### Mean nearest-neighbour distance of PtPI (single layer) as a function of biaxial strain in its plane

Which biaxial strain in its plane gives PtPI (single layer) a mean nearest-neighbour distance of 2.602 Å, within 0.001 Å? This is found by calculation, with PBE in GPAW 26.7.0. No setting other than 0, +1, +2 and +4 % can be run.

First run at +2 %: the result is 2.587 Å. So far the result is too low. It is known that stretching a crystal usually moves its atoms apart. The search therefore moves to +4 %, which gives 2.601 Å. That meets the target of 2.602 Å within the tolerance, so no further runs are needed.